Crystals of space group R-3 that contain oxygen screened for a target density

The task is to find, among 10 crystals of space group R-3 that contain oxygen, a crystal with a density of 4.05 g/cm³, within 0.20 g/cm³. Candidates are calculated one after another with PBE in Quantum ESPRESSO. Each candidate's mean atomic mass is available beforehand and is shown in the table.

| candidate | mean atomic mass (u) |
|---|---|
| Ti8O13 | 28.1 |
| Sc2AlFeO6 | 26.9 |
| VMnO3 | 30.8 |
| AlFeBi2O6 | 59.7 |
| AgSbO3 | 55.5 |
| ScGaO3 | 32.5 |
| Hf8O13 | 77.9 |
| LiNbO3 | 29.6 |
| Zr8O13 | 44.7 |
| LaTiO3 | 47.0 |

Earlier results for crystals of space group R-3 that contain oxygen show that those with a higher mean atomic mass mostly have a higher density. This guides the choice of the next candidate.

For LiNbO3, taken first, the result is 4.28 g/cm³. The result exceeds the target. The next candidate therefore has a lower mean atomic mass: Sc2AlFeO6 (26.9 u), which gives 4.16 g/cm³. This agrees with the target of 4.05 g/cm³ within the tolerance, which identifies the crystal sought after two runs.